Among 12 crystals that contain arsenic, a crystal with a maximum zone-centre phonon frequency without LO shift of 684 cm⁻¹, within 6 cm⁻¹, is sought. Each maximum zone-centre phonon frequency without LO shift comes from an HSE06 calculation in the unnamed plane-wave code, done one candidate after another. The table lists the mean atomic mass of each candidate, which is already known.

| candidate | structure | mean atomic mass (u) |
|---|---|---|
| Al2GaSbAs2 | P3m1 | 66 |
| Al2CuAsTe2 | I-4m2 | 75 |
| GaAs | zinc blende | 72 |
| MgSnAsP | R3m | 62 |
| ZnInAsSe | R3m | 84 |
| MgGeAs2 | I-42d | 62 |
| InAsF6 | R-3 | 38 |
| Cd2Sn2AsP3 | C2 | 79 |
| Cu3As | ReO3 type | 66 |
| Cd2Ge2AsP3 | C2 | 67 |
| ZnSnAsP | R3m | 72 |
| Sr2NiCuAs2 | P-6m2 | 75 |

Guiding the choice here is a trend from earlier results for crystals that contain arsenic, in which a higher mean atomic mass mostly comes with a lower maximum zone-centre phonon frequency without LO shift.

For the first candidate, Cu3As, the result is 320 cm⁻¹.

InAsF6 follows, as its mean atomic mass of 38 u is lower and the last result was too low. The result is 681 cm⁻¹.

With the target of 684 cm⁻¹ met within the tolerance, this crystal is the one that was looked for.